The task is to find the share of P replaced by As at which the longitudinal speed of sound of SnP (rock salt) reaches 4.267 km/s, within 0.030 km/s, using PBE+D3(BJ) calculations in CP2K. Runs are possible at 0, 25, 50, 75 and 100 % only, so the answer has to be one of these settings.

With the setting at 0 %, the first result is 4.896 km/s. A value above the target came from the very first run, which used an extreme setting. Only the settings on the opposite side are left, and 25 % is tried next, giving 4.710 km/s. From a linear estimate through the last two runs, the target lies near 85 %, so the next run is at 75 %, the closest setting available. It gives 4.391 km/s. According to a straight line through the two latest runs, the target should be met near 94 %. The nearest setting, 100 %, gives 4.261 km/s. This is within the tolerance, and the search ends after four runs.